Finding the biaxial strain in the (001) plane that gives SiGe5N8 (Pm) a chosen mean nearest-neighbour distance

We seek the biaxial strain in the (001) plane at which SiGe5N8 (Pm) has a mean nearest-neighbour distance of 1.8222 Å, within 0.0009 Å. The calculations use CHGNet 0.3.0 in the chgnet package. We can run the calculation at -2.4, -1.2, 0, +1.2 and +2.4 %, and at no other setting.

A run at −1.2 % comes first. It returns 1.8169 Å. The value so far is too low. We know that stretching a crystal usually moves its atoms apart. The next setting is therefore 0 %. It gives 1.8217 Å. That lies within the tolerance. The search took two runs.